The search concerns 14 crystals of space group Cm, of which one with a maximum zone-centre phonon frequency without LO shift of 329.99 cm⁻¹ (within 20.00 cm⁻¹) is wanted. Each maximum zone-centre phonon frequency without LO shift is calculated separately with SevenNet-0 in SevenNet. For each candidate, the volume per atom from earlier calculations is shown in the table.

| candidate | volume per atom (Å³) |
|---|---|
| Hg5Se2S3 | 28.5 |
| Hf3Nb3CrN7 | 11.2 |
| Ga4P3F3 | 17.9 |
| VMoH | 10.4 |
| AlGaIn2Se6 | 25.3 |
| Si2Sn3 | 29.2 |
| LaScTa2O8 | 13.9 |
| NbW2CN2 | 10.7 |
| Al3Ga2BN6 | 10.1 |
| LaSc5Al2O12 | 11.9 |
| Mg2PbTe2Se | 35.0 |
| Al3Ga4InN8 | 11.8 |
| MnSnBi2O6 | 15.3 |
| AlGa3As2P2 | 22.2 |

Earlier results for crystals of space group Cm show that a larger volume per atom mostly goes with a lower maximum zone-centre phonon frequency without LO shift. This is used to guide the choice.

A maximum zone-centre phonon frequency without LO shift of 879.89 cm⁻¹ is obtained for the first candidate, LaScTa2O8.

As the value is too high, Si2Sn3 is calculated next, its volume per atom being larger at 29.2 Å³. The result is 419.32 cm⁻¹.

With a straight line through the last two results, the target is placed at a volume per atom of about 32.2 Å³. Of the candidates left, Mg2PbTe2Se is nearest, at 35.0 Å³, and the result is 257.77 cm⁻¹.

From the results so far and the rule that guided the search, the wanted crystal is expected to have a volume per atom between 29.2 Å³ and 35.0 Å³. No untried candidate falls in this range, so the search is ended here. The closest result was obtained for Mg2PbTe2Se, with 257.77 cm⁻¹.